**Which of the crystals that contain indium has the wanted estimated Vickers hardness**

Calculations with LDA in CP2K 2026.2, done one candidate at a time, were used to find which of 11 crystals that contain indium has an estimated Vickers hardness of 4.49 GPa, within 0.08 GPa. Known formation energies from earlier calculations, per candidate:

```
candidate     structure  formation energy (eV/atom)
InBSb2            P-4m2                      0.3863
AlGaIn2Sb3As       Amm2                     −0.1579
GaIn2AsP2         I-4m2                     −0.2502
Ga2InAs2P         I-4m2                     −0.2869
AlIn2SbAs2         P3m1                     −0.1883
GaIn3Sb2As2        Pmm2                     −0.1417
GaInSbAs           Pmm2                     −0.1582
Ga3InSb4          P-43m                     −0.1255
In4SbAs2P         P-42m                     −0.1609
Al2InP2N          I-4m2                     −0.5730
Al2In2As3P         Amm2                     −0.3554
```

For crystals that contain indium, previous results show a trend: higher formation energy, mostly lower estimated Vickers hardness. The choice of candidates follows it.

Starting with GaIn2AsP2, the estimated Vickers hardness comes out as 5.46 GPa. Too high, so next a crystal with a higher formation energy: Ga3InSb4 (−0.1255 eV/atom), which gives 4.44 GPa. This crystal meets the target within the tolerance. Total: two runs.